For AlSb (zinc blende), the thickness of a film with (110) faces is sought at which the surface energy comes to 0.648 J/m², within 0.003 J/m². Each run is a calculation with r2SCAN in VASP. The set of settings at which calculations were possible is limited to 4.4, 8.8, 13.2 and 17.6 Å.

The starting point is 4.4 Å, for which the calculation returns 0.540 J/m². A value that is too low at an extreme setting leaves only one direction open. Accordingly, 13.2 Å was examined next, and it gave 0.654 J/m². With the target bracketed by the runs at 4.4 Å and 13.2 Å, the next calculation is made at 8.8 Å, within that interval, yielding 0.646 J/m². With this result inside the tolerance, the search is complete after three runs.